Out of 12 crystals that contain silicon, which one comes to a Debye temperature of 566.6 K, within 10.0 K? We check the candidates one after another with PBE in VASP. From previous calculations, the candidates have these values of volume per atom:

| candidate | structure | volume per atom (Å³) |
|---|---|---|
| GaCuSi | half-Heusler | 16.4 |
| Mg2SiSnN4 | I-4 | 12.5 |
| SiSn3C4 | P-43m | 14.7 |
| VNiSi | half-Heusler | 13.7 |
| ZrSiS | P4/nmm | 17.1 |
| Ir3Si | Cu3Au type | 14.1 |
| Hf2TiSi3C6 | P31m | 12.7 |
| HfSiGeSnO8 | P2 | 10.5 |
| Mg6SiGeSn | Imm2 | 23.2 |
| NiSi2 | fluorite | 13.5 |
| ZrSiTe | P4/nmm | 23.1 |
| Si9Sn | R3m | 21.8 |

Previous results give us a rule of thumb for crystals that contain silicon. When their volume per atom is larger, their Debye temperature is mostly lower, and this guides the choice.

First up is GaCuSi, and its Debye temperature is 215.1 K. Since the value falls short, we look for a smaller volume per atom and choose HfSiGeSnO8, with 10.5 Å³. Its result is 563.0 K. HfSiGeSnO8 meets the target with 563.0 K, after two runs.